A band gap of 1.188 eV, to within 0.070 eV, is sought among 13 crystals that contain sulfur. Each candidate in turn is calculated with PBEsol+U in Quantum ESPRESSO 7.5.

Values of the mean nearest-neighbour distance for all candidates, obtained in earlier calculations, are collected in the table below.

| candidate | structure | mean nearest-neighbour distance (Å) |
|---|---|---|
| Mg2ZnHgTe3S | Pmm2 | 2.585 |
| Zn4Se3S | P-43m | 2.386 |
| ZnCd3Te2S2 | Cmm2 | 2.514 |
| HgS | zinc blende | 2.548 |
| MgZnSeS | P3m1 | 2.419 |
| MgS | zinc blende | 2.446 |
| Cd4Se3S | P-43m | 2.577 |
| ZnCd3S4 | P-43m | 2.415 |
| ZnHgS2 | P3m1 | 2.385 |
| Zn2SeS | P-4m2 | 2.362 |
| ZnS | zinc blende | 2.330 |
| CdS | zinc blende | 2.526 |
| Zn2BeSeS2 | P3m1 | 2.234 |

In earlier results for crystals that contain sulfur, a smaller band gap was mostly found where the mean nearest-neighbour distance was larger. This relation, limited to crystals that contain sulfur, is used to select candidates.

For Zn2SeS, the first candidate, the band gap comes out at 1.638 eV. The value is too high. A crystal with a larger mean nearest-neighbour distance is taken next, ZnCd3S4 (2.415 Å), and gives 1.216 eV. The crystal sought has therefore been found, after two runs.